The target is a lattice parameter a of 5.6729 Å for ZnSiAs2 (I-42d), with a tolerance of 0.0030 Å, and the setting to be varied is the pressure. The calculations are done with SevenNet-0 in SevenNet 0.13.0. Runs can be carried out only at 0, 0.5, 1, 1.5 and 2 GPa, so the answer has to be found among these settings.

As a starting point, a run at 1.5 GPa yields 5.6603 Å. So far the value is too low. Since pressure usually shortens the lattice parameters, the next setting should lie on the side that corrects this, and 1 GPa was chosen. It gave 5.6730 Å. With this result the target of 5.6729 Å is met within the tolerance, and the search ends.